### Screening crystals of space group C2/m for a target density

We search 10 crystals of space group C2/m for one with a density of 6.2 g/cm³. A deviation of up to 0.2 g/cm³ is accepted. Each candidate is calculated in turn with PBE in Quantum ESPRESSO. The following table gives one known value per candidate, the mean atomic mass.

| candidate | mean atomic mass (u) |
|---|---|
| FeH4Cl2O2 | 18.1 |
| MgGeO2 | 32.2 |
| AlGa3In2N6 | 45.8 |
| Sc6InN7 | 34.5 |
| Sc3GaIn2N6 | 43.2 |
| Sc2Al2GaN5 | 28.4 |
| LuYSi2O7 | 39.3 |
| Li7InO4 | 18.9 |
| La4ZnPdO8 | 61.1 |
| Li2CO3 | 12.3 |

For crystals of space group C2/m, earlier results link mean atomic mass and density. When the mean atomic mass is higher, the density is mostly higher as well. This guides the search.

The search begins with FeH4Cl2O2, which gives 2.3 g/cm³. Since the result is too low, the next candidate has a higher mean atomic mass. It is AlGa3In2N6, whose mean atomic mass is 45.8 u. The calculation gives 7.1 g/cm³. By a straight line through the last two results, the target lies near a mean atomic mass of 40.6 u. We take LuYSi2O7, whose mean atomic mass of 39.3 u is closest among those left. It gives 5.1 g/cm³. A linear estimate from the last two results points to a mean atomic mass of about 42.9 u. The closest remaining candidate is Sc3GaIn2N6, with 43.2 u. Its result is 6.1 g/cm³. This crystal meets the target within the tolerance. No further candidates are needed.